Target for ZrHfSiO6 (P2): a lattice parameter a of 5.675 Å, within 0.003 Å. I change the pressure and calculate each setting with PBEsol in SIESTA 5.4.2. The settings open to me are 0, 0.5, 1, 1.5 and 2 GPa, and nothing else.

Run 1 at 1.5 GPa: 5.661 Å.

So far the result is too low. I know that pressure usually shortens the lattice parameters, so the next setting to try was 1 GPa. It gave 5.673 Å.

This is within tolerance, so the search ends after two runs.